### Density of Zr2Ge2SnC (I-4m2) as a function of biaxial strain in the (001) plane

Here the density of Zr2Ge2SnC (I-4m2) should come out at 5.58 g/cm³, within 0.01 g/cm³. The unknown is the biaxial strain in the (001) plane. We search for it with PBEsol runs in VASP 6.6.1. Calculations can be run at -4.5, -3, -1.5 and 0 %, and at no other setting.

The first run is at 0 %. It gives 5.46 g/cm³. The result so far is too low. Physics gives a guide here: stretching a crystal usually lowers its density. Following it, we choose -1.5 % and obtain 5.50 g/cm³. A linear estimate from the last two points puts the target near -4.5 %. We run at -4.5 %, the closest setting on offer, and get 5.58 g/cm³. This is within the tolerance, so the search ends.

The table below lists every run described above, in the order in which they were made.

| strain (%) | density (g/cm³) |
|---|---|
| 0 | 5.46 |
| -1.5 | 5.50 |
| -4.5 | 5.58 |